**A chosen mean nearest-neighbour distance for Mo5Si3 (I4/mcm), reached by varying the biaxial strain in the (001) plane**

The question is at what biaxial strain in the (001) plane the mean nearest-neighbour distance of Mo5Si3 (I4/mcm) equals 2.5312 Å, give or take 0.0009 Å. Each run is a PBE calculation in GPAW 26.7.0. The choice is limited to -0.5, 0, +0.5 and +1 %. Settings in between can't be run.

Run one is at 0 % and yields 2.5190 Å. We are too low at the moment. Since stretching a crystal usually moves its atoms apart, +0.5 % is the sensible next step. It comes out at 2.5249 Å. Drawing a straight line through the last two results gives roughly +1.03 %. The nearest setting we can use is +1 %, and it gives 2.5309 Å. Close enough to the target of 2.5312 Å. The search ends after three runs.

Every calculation mentioned above appears below, in running order.

| strain (%) | mean nearest-neighbour distance (Å) |
|---|---|
| 0 | 2.5190 |
| 0.5 | 2.5249 |
| 1 | 2.5309 |